### Screening point defects in crystals that contain aluminium for a target value of the change in volume per atom

From 10 point defects in crystals that contain aluminium, a crystal is to be identified whose change in volume per atom is 11.6 %, within 0.1 %. The change in volume per atom is obtained one candidate at a time from GFN1-xTB calculations in tblite 0.8.0. The values of distance to the site's neighbours from earlier calculations are collected in the following table.

| candidate | crystal structure | defect | mean distance to neighbours (Å) |
|---|---|---|---|
| AlGa5As6 | C222 | Ge-doped, cell of 24 atoms | 2.599 |
| AlP | Imm2 | Se-doped, −1% biaxial strain in the (110) plane, cell of 32 atoms | 2.504 |
| Al6SbAsP4 | Cm | Se-doped, cell of 36 atoms | 2.515 |
| Al3Ga4P7 | R3m | 8.33% Si | 2.288 |
| Al2In5P7 | R3m | Hg-doped, cell of 42 atoms | 2.668 |
| Al2GaAs2P | P3m1 | Te-doped, cell of 24 atoms | 2.620 |
| Al2In3AsP4 | Cm | Hg-doped, cell of 30 atoms | 2.614 |
| Al5InP6 | C222 | Te-doped, cell of 24 atoms | 2.734 |
| AlGaIn2P4 | R3m | 6.25% Te | 2.796 |
| Al4As3P | Pmm2 | 25% Pb | 2.838 |

Among point defects in crystals that contain aluminium, a larger distance to the site's neighbours has in earlier results mostly gone with a larger change in volume per atom, and the search is guided accordingly.

For Se-doped AlP, the first candidate, the calculation gives 1.8 %. The value is too low. Taking Al4As3P with 25% Pb next, whose distance to the site's neighbours is 2.838 Å and thus larger, gives 11.6 %. This lies within the tolerance, and the crystal is accordingly the one sought.